To find a crystal with a minimum direct gap of 2.55 eV within 0.10 eV among 14 crystals of two elements, candidates are calculated one after another with GLLB-SC in GPAW 26.7.0. All structures were first relaxed with PBE+D3(BJ) and then used for these calculations. For all candidates, the mean atomic mass is available beforehand:

```
candidate          mean atomic mass (u)
Bi2Se3 (R-3m)                     131.0
YCl3 (C2/m)                        48.8
GaTe (P-6m2)                       98.7
SnSe2 (CdI2 type)                  92.2
WO2 (P6_3/mmc)                     71.9
MoS2 (R3m)                         53.4
HfS2 (CdI2 type)                   80.9
GeS2 (P4_2/nmc)                    45.6
InTe (P-6m2)                      121.2
WS3 (P-42_1m)                      70.0
GaTe (C2/m)                        98.7
As2S3 (P-1)                        49.2
SbBr3 (C2/m)                       90.4
TeSe11 (C2)                        83.0
```

For crystals of two elements, earlier results link a higher mean atomic mass with a smaller minimum direct gap in most cases, which indicates where to look next.

The first candidate is YCl3, with a minimum direct gap of 7.95 eV. The next candidate, Bi2Se3, has a higher mean atomic mass of 131.0 u, chosen because the last result was too high. Its result is 0.64 eV. This is too low, so a crystal with a lower mean atomic mass is next: GaTe (P-6m2), with 98.7 u. It gives 0.81 eV. Since the result falls short of the target, the next choice is WS3, whose mean atomic mass of 70.0 u is lower. It yields 1.79 eV. The last two results, taken along a straight line, suggest a mean atomic mass of roughly 47.7 u. Among the candidates left, As2S3 with 49.2 u is the closest match and gives 2.91 eV. A straight line through the last two results puts the target at a mean atomic mass of about 55.9 u. Of the remaining candidates, MoS2 comes nearest with 53.4 u and gives 2.08 eV. At this point the search is closed without a result. Its guiding rule and the values obtained so far require mean atomic mass between 49.2 u and 53.4 u. The untried candidates all lie outside this window. The nearest computed value was As2S3's, at 2.91 eV.